The electron affinity of 13 films that contain selenium is computed candidate by candidate at the PBE level in VASP until a value of 3.91 eV within 0.03 eV is obtained. Below, the candidates are given with the band gap known from earlier calculations.

```
candidate           crystal structure    film  band gap (eV)
Pb5Se4S(010)                     Immm   6.2 Å           1.28
Zn5TeSeS3(100)                   Imm2   6.0 Å           1.36
Cd3SeS2(11-20)                   P3m1   4.3 Å           2.03
BeCd2Se2S(010)                   Imm2   6.1 Å           1.32
SnPb4Se5(100)                  I4/mmm   4.4 Å           1.37
SnPb2SeS2(010)                     Cm   4.3 Å           1.44
SnPb2Te2Se(10-10)               P-3m1  15.7 Å           0.49
Zn2SeS(10-10)                  P6_3mc   3.4 Å           2.23
Ca2Zn2SeS3(11-20)                P3m1   4.2 Å           2.67
Mg3TeSeS(11-20)                  P3m1   6.4 Å           2.32
MgCd3Te2Se2(11-20)               P3m1   9.0 Å           1.62
Mg5Se2S3(11-20)                   R3m   6.2 Å           2.86
In2Sb2Te5Se(010)                   Cm   8.5 Å           1.23
```

Earlier results for films that contain selenium show that a larger band gap mostly goes with a smaller electron affinity, and this trend is used to guide the choice of candidates.

The first candidate, Zn2SeS(10-10), yields an electron affinity of 3.54 eV. The value falls short of the target, so a candidate with a smaller band gap is chosen. For MgCd3Te2Se2(11-20) (1.62 eV), 3.95 eV is obtained. As the result is too high, Cd3SeS2(11-20) is calculated next, its band gap of 2.03 eV being larger. It yields 3.90 eV. This crystal is therefore the one sought, and the search was ended after three runs.